## Finding the strain along [001] under uniaxial stress that sets the mean nearest-neighbour distance of Ti3W4 (Fmmm)

At which strain along [001] under uniaxial stress does the mean nearest-neighbour distance of Ti3W4 (Fmmm) reach 2.717 Å, within 0.002 Å? We answer this with PBE calculations in SIESTA. We can only run the calculations at -1.6, -0.8, 0, +0.8 and +1.6 %.

The first run, at +1.6 %, gives 2.755 Å. The current value is too high, and stretching a crystal usually moves its atoms apart. We therefore try 0 % and get 2.739 Å. A linear estimate from the last two runs points to about -2.20 %. We run the nearest setting, -1.6 %, and get 2.718 Å. That is close enough to 2.717 Å. The search stops after three runs.

The following table gives every run in sequence.

```
strain (%),mean nearest-neighbour distance (Å)
1.6,2.755
0,2.739
-1.6,2.718
```